# A crystal with the wanted ionisation energy, picked from films that contain silicon

This search goes through 13 films that contain silicon looking for an ionisation energy of 5.201 eV (tolerance 0.100 eV). Each candidate is calculated on its own, using HSE06@PBE in GPAW 26.7.0. Structures come from an earlier relaxation with PBE.

Earlier calculations give the band gap for all candidates, collected in this table.

| candidate | crystal structure | film | band gap (eV) |
|---|---|---|---|
| SiPbC2(11-20) | P6_3mc | 6.8 Å | 0.9 |
| Si3N4(0001) | P6_3/m | 7.3 Å | 3.3 |
| Si3GeC2(110) | C222_1 | 9.1 Å | 1.0 |
| ZnSiO3(100) | C2/m | 17.8 Å | 3.1 |
| Si2Ge3Sn(100) | I-4m2 | 4.1 Å, H-capped | 2.1 |
| MgSiO3(0001) | R-3 | 9.1 Å | 5.6 |
| Si2N2O(110) | Cmc2_1 | 4.7 Å | 4.8 |
| Si3Ge(010) | Imm2 | 6.4 Å, H-capped | 1.5 |
| Ga2SiGeO7(010) | Cm | 8.1 Å | 3.5 |
| MgSiAs2(010) | Pna2_1 | 4.2 Å | 2.1 |
| SiGe(11-20) | P3m1 | 5.9 Å, H-capped | 2.1 |
| Si5Ge(11-20) | P3m1 | 5.9 Å, H-capped | 2.2 |
| Y2Si2O7(110) | C2/m | 5.4 Å | 5.4 |

For films that contain silicon, past results show band gap and ionisation energy mostly rising together: a larger band gap, a higher ionisation energy. That steers the search.

First candidate: Si3GeC2(110), with an ionisation energy of 4.930 eV.

Below target. Next is Si3Ge(010), with a larger band gap (1.5 eV). Result: 5.033 eV.

Going by a linear estimate, the target sits at a band gap of about 2.3 eV. We ran Si5Ge(11-20) (2.2 eV), the closest left, and got 5.239 eV.

That settles it: this is the crystal we were looking for.